### Finding the strain along [010] under uniaxial stress that gives ZnGeN2 (Pna2_1) a chosen density

The goal is a density of 5.78 g/cm³ for ZnGeN2 (Pna2_1), with a tolerance of 0.01 g/cm³. We vary the strain along [010] under uniaxial stress and calculate each case with PBE in VASP 6.6.1. Only a fixed set of settings can be run: -1.5, 0, +1.5 and +3 %.

The first run, at -1.5 %, gives 5.91 g/cm³. Here the result is too high. Since stretching a crystal usually lowers its density, we can tell where to look rather than guess. The next run uses 0 %, and it yields 5.87 g/cm³. A linear estimate from the last two runs puts the target at about +3.4 %. The closest setting we can use is +3 %, and it gives 5.78 g/cm³. This meets the target of 5.78 g/cm³ within the tolerance. The search took three runs.